This section describes how I searched 12 crystals that contain zinc for a minimum direct gap of 0.47 eV (within 0.10 eV), computing the minimum direct gap for each candidate in turn with HSE06 in the unnamed code. All calculations used structures that had previously been relaxed with PBEsol.

Each candidate's mean atomic mass is known in advance, as shown in the table below.

```json
[
  {"candidate": "ZnHgTeSe", "structure": "R3m", "mean atomic mass (u)": 118.14},
  {"candidate": "ZnCd3HgS5", "structure": "Cm", "mean atomic mass (u)": 76.35},
  {"candidate": "MgZn2O3", "structure": "Imm2", "mean atomic mass (u)": 33.84},
  {"candidate": "ZnCu2GeTe4", "structure": "I-42m", "mean atomic mass (u)": 96.94},
  {"candidate": "Zn2CdHgS4", "structure": "P3m1", "mean atomic mass (u)": 71.50},
  {"candidate": "MgZnSe2", "structure": "R3m", "mean atomic mass (u)": 61.91},
  {"candidate": "Zn2SnO3", "structure": "Imm2", "mean atomic mass (u)": 49.58},
  {"candidate": "MgZn7O8", "structure": "Amm2", "mean atomic mass (u)": 38.12},
  {"candidate": "MgZnO2", "structure": "C2/m", "mean atomic mass (u)": 30.42},
  {"candidate": "ZnAlGaO4", "structure": "R3m", "mean atomic mass (u)": 32.30},
  {"candidate": "Zn7CdO8", "structure": "Amm2", "mean atomic mass (u)": 43.63},
  {"candidate": "MgZnSi2O6", "structure": "R3", "mean atomic mass (u)": 24.18}
]
```

Among crystals that contain zinc, a higher mean atomic mass has mostly gone with a smaller minimum direct gap in earlier results, and I chose candidates accordingly.

Starting with Zn2CdHgS4, I obtain 1.73 eV.

The value is above the target. Moving to a higher mean atomic mass, I calculated ZnCu2GeTe4, whose mean atomic mass is 96.94 u, and found 0.51 eV.

This crystal is therefore the one I was looking for.